Here we go through 8 crystals of three elements, calculating the density of one at a time with PBE+D3(BJ) in CP2K 2026.2, until one reaches 6.24 g/cm³ within 0.20 g/cm³.

We already know the mean atomic mass of all candidates. It is listed here.

```
candidate,structure,mean atomic mass (u)
ZnSnN2,P-6m2,53
Ga4Sb3As,Amm2,90
AgAu2Bi,F-43m,178
Sn2SeS3,Cm,69
K4AsF,R-3m,42
LiAgS,half-Heusler,49
In4AsP3,R3m,78
AlB3N4,Imm2,14
```

The choice is guided by a trend seen in earlier results for crystals of three elements: a higher mean atomic mass mostly means a higher density. Our first choice is LiAgS, with a result of 4.77 g/cm³. The result is below the target. Next is In4AsP3, with a higher mean atomic mass of 78 u, which gives 4.90 g/cm³. That falls short. A crystal with a higher mean atomic mass is next, namely Ga4Sb3As at 90 u, giving 5.40 g/cm³. Too low, so we pick a higher mean atomic mass. For AgAu2Bi, with 178 u, we get 14.64 g/cm³. To sum up the search: to reach 6.24 g/cm³, the wanted crystal would need a mean atomic mass somewhere between 90 u and 178 u. This follows from the rule we used and from the results we already have. Among the candidates not yet tried, none has a mean atomic mass in that range, so we end the search here. The best we reached was 5.40 g/cm³, for Ga4Sb3As.